# Selecting from films that contain tantalum by surface energy

Which of 10 films that contain tantalum has a surface energy of 1.28 J/m² within 0.10 J/m²? The surface energy is calculated with PBE in CP2K 2026.2, one candidate at a time. Previously calculated mean nearest-neighbour distances of the candidates are given in the table below.

```
candidate       crystal structure    film  mean nearest-neighbour distance (Å)
Ta2AsP(010)                  Imm2   3.4 Å                                2.462
Ta2VC3(010)                  Immm   8.7 Å                                2.086
TaWN2(010)                 Pmc2_1  11.7 Å                                2.158
TaSi2BiO8(100)              I-4m2  10.3 Å                                1.737
TiTaSi2(010)                 Cmmm  11.4 Å                                2.583
TaW(100)                     Cmmm  12.8 Å                                2.724
LaTi2TaO8(100)              I-4m2  10.6 Å                                1.873
ScTaO4(100)                  Cmmm   6.7 Å                                1.889
TiTa2C3(001)                 Immm   9.4 Å                                2.155
TaSiGe(0001)               P3_212   8.9 Å                                2.596
```

Among films that contain tantalum, a larger mean nearest-neighbour distance has mostly gone with a higher surface energy in earlier results. The choice is guided by this.

First, TiTa2C3(001) is calculated, giving 3.77 J/m².

This is too high, so a crystal with a smaller mean nearest-neighbour distance follows: TaSi2BiO8(100) (1.737 Å), which gives 0.39 J/m².

The straight line through the last two results reaches the target near a mean nearest-neighbour distance of 1.847 Å. The nearest candidate left is LaTi2TaO8(100) (1.873 Å), with 0.17 J/m².

Contrary to the rule of thumb, the result moved away from the target with LaTi2TaO8(100). Factors other than the mean nearest-neighbour distance play a role, and we go on. A larger mean nearest-neighbour distance should raise the result, so Ta2VC3(010) (2.086 Å) is calculated next, giving 1.49 J/m².

A smaller mean nearest-neighbour distance should lower the result, so ScTaO4(100) (1.889 Å) is calculated next, giving 1.31 J/m².

This is the crystal sought, and the search ends.